Which of 16 crystals of space group P3m1 has a volume per atom of 10.44 Å³, within 0.70 Å³? The volume per atom is calculated for one candidate at a time with rev-vdW-DF2 in VASP 6.6.1.

The following table gives the mean atomic mass, already known, for each candidate.

```
candidate	mean atomic mass (u)
TiWSe2S2	75.63
HgPbSb2Te5	143.26
Ge2BiSbO5	61.78
PtSnPbC	133.25
Ca3SnBr8	73.18
ZrHfS4	66.33
TaGe2SbTe5	120.66
GaInB2N4	32.77
ZrReSnSe6	96.66
Ba3SnI8	128.83
PtSeS	102.04
Ga2In2TeSe3	91.70
Mo4Se3S5	65.08
TiReTe2S2	92.23
Ti2MoSe4S2	63.52
Pt3SeS5	91.61
```

Earlier results for crystals of space group P3m1 show that those with a higher mean atomic mass mostly have a larger volume per atom. This guides the choice.

The first candidate is TiReTe2S2, with a volume per atom of 22.03 Å³.

The last result is above the target, so Ge2BiSbO5 follows, whose mean atomic mass of 61.78 u is lower. It yields 15.55 Å³.

By a linear estimate, the target corresponds to a mean atomic mass of about 37.77 u. The next candidate is GaInB2N4, nearest at 32.77 u, which gives 10.20 Å³.

That matches the target of 10.44 Å³, and the search among the crystals stops here.